Among 9 crystals of space group R-3 that contain sulfur, we look for one whose minimum direct gap comes to 2.284 eV, allowing 0.050 eV. The minimum direct gap is obtained with HSE06@PBE in GPAW 26.7.0, candidate by candidate. The structures used here are those obtained from a preceding relaxation with PBEsol. Each candidate's mean atomic mass is known beforehand and appears in the table below.

| candidate | mean atomic mass (u) |
|---|---|
| Mg6WSO12 | 28 |
| Li6InAuS4 | 40 |
| AgSbS2 | 73 |
| TeSO6 | 32 |
| AlGaS3 | 39 |
| MgGeS3 | 39 |
| LiNbS3 | 39 |
| InAg6AuS4 | 91 |
| Ba2Hf7S16 | 81 |

Among crystals of space group R-3 that contain sulfur, a higher mean atomic mass has mostly gone together with a smaller minimum direct gap in earlier results, and the search makes use of this. A first calculation, for Mg6WSO12, yields a minimum direct gap of 5.066 eV. With the last value too high, Ba2Hf7S16 is taken next, as its mean atomic mass (81 u) is higher. The calculation yields 2.889 eV. Above the target as it is, this result calls for a crystal with a higher mean atomic mass. The choice falls on InAg6AuS4, with 91 u, which gives 1.437 eV. No further candidate remains whose mean atomic mass lies between 81 u and 91 u, the range in which the results so far and the rule of the search locate a crystal with 2.284 eV. The best approach to it was made by Ba2Hf7S16, at 2.889 eV, and the search is concluded.